**A target ionisation energy among films with (110) faces**

Using VASP 6.6.1 and revTPSS, the ionisation energy of 16 films with (110) faces is calculated one candidate at a time until a value of 5.0 eV within 0.1 eV is found. Structural relaxation had been carried out separately, with r2SCAN, prior to these calculations. Values of band gap from earlier calculations are available for all candidates. They are given below.

| candidate | crystal structure | film | band gap (eV) |
|---|---|---|---|
| YScInN3(110) | I4mm | 9.4 Å | 0.9 |
| AgInTe2(110) | I-42d | 9.1 Å | 1.2 |
| Ag4WO4(110) | I4/mmm | 9.9 Å | 1.1 |
| Al7Sb2As5(110) | – | 14 Å, Sb at the surface | 0.4 |
| InSb(110) | zinc blende | 7.0 Å | 0.2 |
| Li2SiO3(110) | Cmc2_1 | 9.3 Å | 4.5 |
| NaNO2(110) | Imm2 | 14.8 Å | 2.7 |
| CdHgS2(110) | Pmn2_1 | 14.6 Å | 1.0 |
| LiCl(110) | rock salt | 14.3 Å | 5.5 |
| AlAs(110) | – | 14 Å, As at the surface | 0.9 |
| TiSnS4(110) | Imma | 10.0 Å | 1.0 |
| Al7As5P2(110) | – | 14 Å, P at the surface | 0.9 |
| HfSnO4(110) | I4_1md | 9.7 Å | 2.6 |
| InAs(110) | zinc blende | 6.5 Å | 0.5 |
| MgTe2(110) | Pa-3 | 9.9 Å | 1.2 |
| CdGeAs2(110) | I-42d | 6.3 Å | 0.5 |

The choice is guided by earlier results for films with (110) faces, in which a larger band gap mostly came with a higher ionisation energy. For Al7As5P2(110), the first candidate, an ionisation energy of 5.4 eV is obtained. With the result too high, InSb(110) is calculated next, as its band gap of 0.2 eV is smaller. The value obtained is 4.6 eV. A larger band gap is sought because the last value is too low. The candidate InAs(110) (0.5 eV) is taken and gives 4.9 eV. This is the crystal that was looked for. The search is concluded after three runs.